**WMoSe2S2 (Pm): band gap controlled by biaxial strain in the (001) plane**

For WMoSe2S2 (Pm), the biaxial strain in the (001) plane is sought at which the band gap equals 0.66 eV within 0.02 eV. All runs use vdW-DF-cx in SIESTA. Structural relaxation preceded these calculations and was done with PBE+D3(BJ). Calculations are available only at the following settings: -1.5, 0, +1.5 and +3 %.

A first calculation at -1.5 % returns 0.81 eV. Too high a value at the very first setting, which lies at one end of the range, leaves settings on one side only. Of these, 0 % is tried next and gives 0.75 eV. The direction was right but the step too small. At +1.5 %, further on, the result is 0.65 eV. With that, the result lies within the tolerance, and the search stops after three runs.